Identifying, among crystals that contain calcium, a crystal of given effective electron mass

This search looks for a crystal with an effective electron mass of 0.32 mₑ, within 0.01 mₑ, among 9 crystals that contain calcium. Each candidate is calculated separately with LAK as implemented in VASP 6.6.1.

The candidates and their band gap, known from earlier calculations, are as follows.

| candidate | structure | band gap (eV) |
|---|---|---|
| Cs4CaPb3Br12 | Im-3m | 3.13 |
| KCaCl3 | cubic perovskite | 5.38 |
| Ca2BiSbO6 | C2/m | 3.06 |
| CaAl2C2 | P-3m1 | 1.34 |
| SrCaZr2O6 | P4/mmm | 3.99 |
| CsCaH3 | cubic perovskite | 3.80 |
| SrCaAsI | Pmm2 | 1.08 |
| CaCO3 | R-3c | 5.78 |
| CaZrO3 | cubic perovskite | 4.00 |

Earlier results show that for crystals that contain calcium the effective electron mass is mostly larger when the band gap is larger. The choice of candidates follows this trend.

Starting with CaCO3, the calculated effective electron mass is 1.62 mₑ. With the value too high, the next choice is SrCaAsI, whose band gap of 1.08 eV is smaller. The calculation gives 0.32 mₑ. This meets the target within the tolerance, and the crystal sought is thus identified.